**Screening of crystals of three elements for a target band gap**

We sought, among 14 crystals of three elements, a crystal with a band gap of 1.969 eV, within 0.200 eV. The band gap was calculated for one candidate at a time with B3LYP in VASP. The structures employed here were taken from earlier relaxations performed with HSE06.

For all candidates, the mean atomic mass is available beforehand, as listed below.

| candidate | structure | mean atomic mass (u) |
|---|---|---|
| AlCuTe2 | I-42d | 86.43 |
| GaCuO2 | R-3m | 41.32 |
| Ga4SbP3 | P6_3mc | 61.70 |
| Ga2SbP | Pmc2_1 | 73.05 |
| MgSiO3 | R-3 | 20.08 |
| CuBS2 | I-42d | 34.62 |
| Ga8Sb7P | P3m1 | 90.07 |
| Mg2AsP7 | P1 | 34.04 |
| MgCN2 | R-3m | 16.08 |
| In2TeS4 | I4/m | 69.35 |
| CuBSe2 | I-42d | 58.07 |
| ZnSiAs2 | I-42d | 60.83 |
| ZnSnP2 | I-42d | 61.51 |
| W3MoO12 | I4mm | 52.47 |

For crystals of three elements, earlier calculations indicate that the band gap is mostly smaller where the mean atomic mass is higher. This relation informed the order in which candidates were examined.

The first calculation, for CuBS2, yields a band gap of 3.305 eV. Since the result is too high, a candidate with a higher mean atomic mass was selected, namely W3MoO12 (52.47 u), which gives 1.831 eV. The search thus ends with this crystal, whose value agrees with the target of 1.969 eV within the tolerance.